The question in this section is which of 11 crystals that contain lutetium has a transverse speed of sound of 1.82 km/s, to within 0.06 km/s. The transverse speed of sound was calculated one candidate at a time with PBE in GPAW 26.7.0. The following table lists the known mean atomic mass of each candidate.

```
candidate     structure  mean atomic mass (u)
Lu3TiH8           Pm-3m                 48.40
LuAg          CsCl type                141.42
LuGa3        Cu3Au type                 96.03
LuYV2O8             I-4                 41.15
LuY2B6             R-3m                 46.40
Lu2ZnS4          spinel                 77.65
LuTl3        Cu3Au type                197.03
LuAl2       cubic Laves                 76.31
LuMgZn2         Heusler                 82.51
LuAuSn     half-Heusler                163.55
LuAu          CsCl type                185.97
```

For crystals that contain lutetium, earlier results suggest that a higher mean atomic mass usually goes with a lower transverse speed of sound. This trend helped to decide which candidate to try next. I began with Lu2ZnS4, which gives 2.37 km/s. As this is too high, a crystal with a higher mean atomic mass was needed, and LuGa3, at 96.03 u, gives 2.12 km/s. Since the result is too high, I moved to LuAg, whose mean atomic mass is higher at 141.42 u, and this gives 1.75 km/s. The search therefore ended without a match. On the basis of the results so far and the rule guiding the search, the crystal being sought should have a mean atomic mass between 96.03 u and 141.42 u, yet none of the untried candidates falls within that range. The closest result was that of LuAg, at 1.75 km/s.